At which strain along [100] under uniaxial stress does the volume per atom of WMoO6 (P2_1) reach 14.54 Å³, within 0.01 Å³? I answer this with SevenNet-l3i5 calculations in SevenNet. Keep in mind that the calculations cover just 0, +1, +2 and +3 %. Values in between were not computed.

Starting at 0 %, I obtain 14.49 Å³. The value so far is too low. Since stretching a crystal usually gives it more volume, I know which side to search on, and I try +2 % next. It gives 14.60 Å³. By a straight line through the two most recent points, the target lies at about +0.9 %. At +1 %, the closest setting I can use, I get 14.54 Å³. The result lies within the tolerance, so I am done after three runs.